Which of 12 crystals of space group P3m1 that contain selenium has a band gap of 0.72 eV, within 0.04 eV, is determined by calculating the band gap for one candidate at a time with WC in Quantum ESPRESSO.

The table below lists the mean nearest-neighbour distance of each candidate, taken from earlier calculations.

| candidate | mean nearest-neighbour distance (Å) |
|---|---|
| Cd6TeSe3S2 | 2.5915 |
| ZnCdSeS | 2.4392 |
| ZnCdTeSe | 2.5385 |
| Zn3CdSe4 | 2.4616 |
| MgPbSeS | 2.5754 |
| Zn6TeSe3S2 | 2.4015 |
| HgPbSe2 | 2.7224 |
| MgZnSeS | 2.4177 |
| Zn2TeSe | 2.4900 |
| CdHgSeS | 2.5619 |
| HgCdSe2 | 2.6479 |
| MgHgSe2 | 2.6027 |

The choice is guided by earlier results for crystals of space group P3m1 that contain selenium, in which a larger mean nearest-neighbour distance mostly came with a smaller band gap.

A value of 0.00 eV is calculated for the first candidate, CdHgSeS.

As the last value lies below the target, MgZnSeS, with a smaller mean nearest-neighbour distance of 2.4177 Å, follows. It yields 1.58 eV.

A straight-line estimate through the last two results gives a mean nearest-neighbour distance of about 2.4962 Å. The nearest remaining candidate, Zn2TeSe at 2.4900 Å, yields 0.40 eV.

From a straight line through the two most recent points, a mean nearest-neighbour distance of about 2.4704 Å is expected to meet the target. Among those left, Zn3CdSe4 (2.4616 Å) is nearest, and its result is 0.74 eV.

This crystal is therefore the one sought, and the search ends after four runs.